## Dependence of the minimum direct gap of MgSiN2 (I-42d) on the biaxial strain in the (001) plane

The aim is to find the biaxial strain in the (001) plane at which the minimum direct gap of MgSiN2 (I-42d) reaches 3.628 eV, within 0.010 eV. Calculations with LDA in Quantum ESPRESSO 7.5 are used to answer this. Calculations are available only at the settings -3.6, -2.4, -1.2 and 0 %.

A first calculation at 0 % gives a value of 3.584 eV. The result of the first run, made at an end of the range, is too low. Only settings on one side are left, and -1.2 % comes next, giving 3.632 eV. The result falls within the tolerance, which ends the search after two runs. An interpolation between the calculated points places the exact value of 3.628 eV at roughly -1.10 %.